## NaLi2F3 (Immm): finding the pressure for a given lattice parameter a

Task: determine the pressure for which the lattice parameter a of NaLi2F3 (Immm) equals 2.9223 Å to within 0.0040 Å, using PBEsol calculations in VASP. Only 0, 1.5, 3, 4.5 and 6 GPa may be used as settings for the runs.

Run 1 at 0 GPa: 2.9447 Å.

The value so far is too high. Since pressure usually shortens the lattice parameters, the next setting to try is 1.5 GPa, which gives 2.9232 Å. The target of 2.9223 Å is met at 1.5 GPa (2.9232 Å), after two runs.